## Searching crystals that contain sulfur for a wanted minimum direct gap

Which of 11 crystals that contain sulfur has a minimum direct gap of 1.291 eV, within 0.060 eV? To find out, we run HSE06@PBE calculations in GPAW, one candidate per run. These calculations start from structures relaxed earlier with another method, namely PBE+D3(BJ).

Here is the mean atomic mass of each candidate, which is already known:

| candidate | structure | mean atomic mass (u) |
|---|---|---|
| PtSnS4 | P2/m | 73.7 |
| ZrPtS4 | C2/m | 69.1 |
| Mo4TeSeS6 | Pm | 65.2 |
| AsPS3 | C2/m | 40.4 |
| PtSn2SeS5 | Cm | 74.6 |
| HfSeS | C2/m | 96.5 |
| WMo3Se3S5 | Pm | 72.4 |
| AgSO3 | P2_1/m | 37.6 |
| Al2SeS | P2_1/m | 41.2 |
| Be3CS | P3m1 | 14.2 |
| Bi2S3 | R-3m | 102.8 |

We can lean on earlier results here. For crystals that contain sulfur, a higher mean atomic mass mostly comes with a smaller minimum direct gap.

The search opens with Mo4TeSeS6, with a minimum direct gap of 1.646 eV.

That is too high, so a crystal with a higher mean atomic mass comes next: PtSn2SeS5, with a mean atomic mass of 74.6 u. It gives 1.721 eV.

That didn't go as expected. With PtSn2SeS5 we landed further from the target, so clearly the mean atomic mass isn't all that matters. Since the result was too high, HfSeS was chosen next for its higher mean atomic mass of 96.5 u. A value of 1.232 eV was obtained.

This is the crystal that meets 1.291 eV, and we stop.